The task is to find which of 9 crystals that contain indium has a formation energy of -2.513 eV/atom, within 0.010 eV/atom. We calculate the formation energy one candidate at a time with PBEsol in VASP. The table below lists the volume per atom of each candidate from earlier calculations.

| candidate | volume per atom (Å³) |
|---|---|
| Ga3InN4 (P-43m) | 12.3 |
| YGaInAs3 (C2/m) | 22.0 |
| In10SbAs6P3 (P1) | 28.0 |
| GdInO3 (P3m1) | 13.1 |
| Ga2InSb3 (P6_3mc) | 30.6 |
| InAu10Bi (C2) | 18.2 |
| Ga2In4Sb5As (P3m1) | 31.5 |
| Li4GaIn2Sb (R-3m) | 18.3 |
| In8CoCuPd2 (P422) | 19.3 |

Among crystals that contain indium, those with a larger volume per atom mostly have a higher formation energy, according to earlier results. We use this to choose the next candidate.

The first calculation, for Ga2In4Sb5As, returns a formation energy of -0.082 eV/atom. That is too high, so the next candidate has a smaller volume per atom: GdInO3, at 13.1 Å³. It gives -2.512 eV/atom. This crystal meets the target of -2.513 eV/atom, so the search ends after two runs.